The biaxial strain in the (001) plane at which Si3Ge3SnC (Pm) reaches the density I was after

At which biaxial strain in the (001) plane does the density of Si3Ge3SnC (Pm) come to 4.554 g/cm³, within 0.010 g/cm³? I tried to answer this with PBEsol calculations in GPAW. I could only run the calculations at 0, +1, +2 and +3 %, so the answer has to come from those settings.

My first run, at +1 %, gives 4.484 g/cm³. So far the value was too low. It is well established that stretching a crystal usually lowers its density, so the next setting to try was 0 %, and it gave 4.550 g/cm³. This falls within the tolerance, and I stopped there.